Finding the biaxial strain in the (0001) plane at which Si7Ge2Sn (R3m) reaches a target volume per atom

Calculations with PBE in VASP are used to locate the biaxial strain in the (0001) plane at which Si7Ge2Sn (R3m) has a volume per atom of 22.67 Å³, within 0.04 Å³. Calculations are available only at 0, +0.75, +1.5 and +2.25 %.

A first calculation at 0 % yields 22.41 Å³. It is known that stretching a crystal usually gives it more volume. Given a result that is too low, the search continued with +0.75 %, which gave 22.68 Å³. The result is close enough to 22.67 Å³ to lie within the tolerance, so the search stops here. The runs, interpolated, suggest that exactly 22.67 Å³ corresponds to about +0.722 %.